Finding the share of Sr replaced by Mg that gives SrO (rock salt) a desired maximum zone-centre vibration frequency

At which share of Sr replaced by Mg does the maximum zone-centre vibration frequency of SrO (rock salt) come to 582.5 cm⁻¹, within a tolerance of 10.0 cm⁻¹? To answer this, a series of PBEsol calculations was run in Quantum ESPRESSO 7.5. Calculations are available only at 0, 25, 50 and 75 %, so the answer can be given only in terms of these settings.

The search begins at 25 %, where the calculation yields 369.2 cm⁻¹. This is too low, and a single run does not show in which direction the setting should move, so a second run is made at 50 %, giving 477.0 cm⁻¹. Drawing a straight line through the two most recent runs places the target at roughly 74 %, so the next run is made at the nearest available setting, 75 %, and gives 582.9 cm⁻¹. This falls within the tolerance around the target of 582.5 cm⁻¹, so the search closes after three runs.

All of the calculations mentioned in this section are gathered in the following table, which preserves the order in which they were made.

\begin{tabular}{lr}
\hline
share replaced (\%) & max. vibration at Γ (cm⁻¹) \\
\hline
25 & 369.2 \\
50 & 477.0 \\
75 & 582.9 \\
\hline
\end{tabular}